# Which of the crystals that contain tellurium reaches the wanted effective hole mass

Which of 10 crystals that contain tellurium has an effective hole mass of 0.26 mₑ, within 0.01 mₑ? The effective hole mass is calculated with PBEsol in VASP, one candidate at a time. The band gap of each candidate is known from earlier calculations:

| candidate | structure | band gap (eV) |
|---|---|---|
| PbTe | zinc blende | 0.442 |
| AlGaCu2Te2Se2 | C2 | 0.413 |
| Zn3Te2S | I-4m2 | 1.017 |
| ZnCd3Te2Se2 | Cmm2 | 0.476 |
| Mg5TeSe2S2 | I4mm | 1.257 |
| Sb2TeS2 | I4_1md | 0.996 |
| MgZn3Te4 | I-42m | 1.412 |
| GaInHgTe4 | I-4 | 0.589 |
| Mg4Te2SeS | P3m1 | 1.661 |
| Ca3SnTe4 | Pm-3m | 0.444 |

The search relies on a trend seen in earlier results for crystals that contain tellurium. Those with a larger band gap mostly have a larger effective hole mass.

First comes GaInHgTe4, with an effective hole mass of 0.13 mₑ. The value lies below the target, so the next candidate needs a larger band gap. Zn3Te2S, with 1.017 eV, gives 0.21 mₑ. A linear estimate through the last two points gives a band gap of about 1.284 eV. The nearest candidate still untried is Mg5TeSe2S2, at 1.257 eV, and it gives 0.46 mₑ. No match was found. Judging by the results so far and the rule behind the search, the band gap of the wanted crystal should lie between 1.017 eV and 1.257 eV. No candidate left to try has a band gap in that interval. The closest was Zn3Te2S, at 0.21 mₑ.